**A target volume per atom among crystals that contain antimony**

Which of 11 crystals that contain antimony reaches a volume per atom of 24.8 Å³, within 0.6 Å³? PBEsol calculations in VASP 6.6.1 test one candidate at a time.

Below, the mean atomic mass of each candidate, known in advance.

| candidate | structure | mean atomic mass (u) |
|---|---|---|
| NaCdSb | Pnma | 85.7 |
| GaB6Sb2As5 | R3m | 53.8 |
| LuSbO3 | R-3 | 68.9 |
| LiAg2Sb | Heusler | 86.1 |
| Sb2POF | P4/nmm | 61.9 |
| NaSbO2 | R-3m | 44.2 |
| Al2Ga3Sb3P2 | Cm | 69.0 |
| Al2GaSb2As | Cm | 73.7 |
| ScSnSbS4 | I-4m2 | 59.1 |
| MgZn2Al3Sb3Te3 | Cm | 82.0 |
| GaIn5Sb3As2P | Pm | 99.2 |

For crystals that contain antimony, earlier results suggest that the volume per atom is mostly larger where the mean atomic mass is higher, so the choice follows the mean atomic mass.

The search starts with Sb2POF, which gives 17.0 Å³.

To go up, the next choice is NaCdSb, whose mean atomic mass of 85.7 u is higher. It gives 26.3 Å³.

A straight line through the last two results puts the target at a mean atomic mass of about 81.9 u. Of those left, MgZn2Al3Sb3Te3 comes nearest (82.0 u) and gives 29.5 Å³.

Moving away from the target, MgZn2Al3Sb3Te3 shows that mean atomic mass is not the only factor. The search goes on. To come down, the next choice is Al2Ga3Sb3P2, whose mean atomic mass of 69.0 u is lower. It gives 25.0 Å³.

The result for Al2Ga3Sb3P2, 25.0 Å³, lies close enough to 24.8 Å³. This took four runs.